Dependence of the strain normal to the plane of ScAlN2 (R-3m) on biaxial strain in the (0001) plane

At which biaxial strain in the (0001) plane does ScAlN2 (R-3m) attain a strain normal to the plane of 0.64 %, to within 0.06 %? This was determined from PBEsol calculations performed with VASP 6.6.1. Calculations are available only at the following settings: -1.6, -0.8, +0.8 and +1.6 %.

An initial calculation at +0.8 % yields −0.30 %. Because a crystal that is stretched in a plane usually gets thinner across it, a value that is too low indicates on which side the target lies. The next run was therefore made at −1.6 % and yielded 0.60 %. With the target of 0.64 % reproduced within the tolerance, the search is complete.